In this example we ask at which thickness of a film with (11-20) faces the band gap of Cd2PCl (R3m) reaches 1.6 eV, within 0.1 eV. We answer the question with calculations using r2SCAN in GPAW. The available settings are limited to 4.3, 6.5, 8.6 and 10.8 Å, and the answer must be sought among these.

A first calculation is made at 4.3 Å. The result is 2.2 eV. Since the first run sat at the edge of the available settings and its value was too high, the remaining settings all lie on one side. Of these, 6.5 Å is tried next and gives 1.7 eV. The result meets the target of 1.6 eV within the tolerance, and no further runs are needed.